Share of Zn replaced by Al needed for the target lattice parameter a of ZnO (wurtzite)

We look for the share of Zn replaced by Al at which ZnO (wurtzite) has a lattice parameter a of 3.2676 Å, within 0.0002 Å. All runs use PBE+D3 in SIESTA. Calculations can be run at 0, 4.17, 6.25 and 12.5 % and at no other settings.

At 4.17 %, the first run gives 3.2669 Å.

The value is too low. With one run the direction is unknown, so we try 12.5 %, which gives 3.2576 Å.

The change went the wrong way. Going to the other side, at 0 %, gives 3.2675 Å.

The result meets the target of 3.2676 Å within tolerance, and the search is complete.

Runs to date, in order of execution:

```
share replaced (%)	a (Å)
4.17	3.2669
12.5	3.2576
0	3.2675
```